Finding the biaxial strain in the (0001) plane that gives Mo2TeSeS2 (P3m1) a chosen volume per atom

The aim here is to find the biaxial strain in the (0001) plane at which the volume per atom of Mo2TeSeS2 (P3m1) reaches 19.171 Å³, to within 0.050 Å³. This was done with calculations using rev-vdW-DF2 in VASP. It should be said that runs could only be carried out at -3, -2, -1 and 0 %, and no intermediate settings were considered.

The search began with a run at 0 %, giving 20.100 Å³. It is known that stretching a crystal usually gives it more volume. As the result up to this point was too high, this pointed towards -2 %, which gave 19.479 Å³. A straight line through the last two runs reaches the target at about -3.0 %. The nearest available setting is -3 %, which gives 19.178 Å³. As this falls within the tolerance, no further runs were needed.